The question for SrTi2PbO6 (P4/mmm) is at which pressure its mean nearest-neighbour distance reaches 2.106 Å, within 0.003 Å. We answer it with MACE-MPA-0 calculations in MACE 0.3.16. The settings available for runs are 0, 5, 10 and 20 GPa, and only those.

The first run, at 0 GPa, gives 2.143 Å.

So far the result is too high. We know that pressure usually brings the atoms closer together, so that points to 10 GPa as the next setting. It gives 2.107 Å.

That is inside the tolerance, so the search stops here after two runs.